Task: search 15 crystals of space group Im-3 for a formation energy of -1.722 eV/atom within 0.080 eV/atom, running PBE+U in VASP for one candidate at a time.

For each candidate, the mean atomic mass is given:

| candidate | mean atomic mass (u) |
|---|---|
| Mn4Fe3SnO12 | 34.90 |
| DyCo3Ni4O12 | 38.30 |
| Eu12InCo6 | 120.63 |
| DyMn4Co3O12 | 37.55 |
| LaMn4Co3O12 | 36.37 |
| EuFe4Sb12 | 108.03 |
| CaCr4Fe3O12 | 30.38 |
| GdMn4Cu3O12 | 37.98 |
| CaCr7O12 | 29.80 |
| MgMn4Ni3O12 | 30.61 |
| GdFe4Sb12 | 108.34 |
| NaMn3Co4O12 | 30.78 |
| GdMn4P12 | 44.04 |
| SrTi4Fe3O12 | 31.93 |
| YFe3Ni4O12 | 34.16 |

Earlier results for crystals of space group Im-3 show that a higher mean atomic mass mostly goes with a higher formation energy. This guides the choice.

The search begins with DyCo3Ni4O12, giving -1.437 eV/atom. Since the value is too high, CaCr4Fe3O12 follows, its mean atomic mass being lower at 30.38 u. It yields -2.080 eV/atom. A straight line through the last two results puts the target at a mean atomic mass of about 34.79 u. Of the crystals left, Mn4Fe3SnO12 comes nearest (34.90 u), and it gives -1.671 eV/atom. This crystal meets the tolerance and ends the search.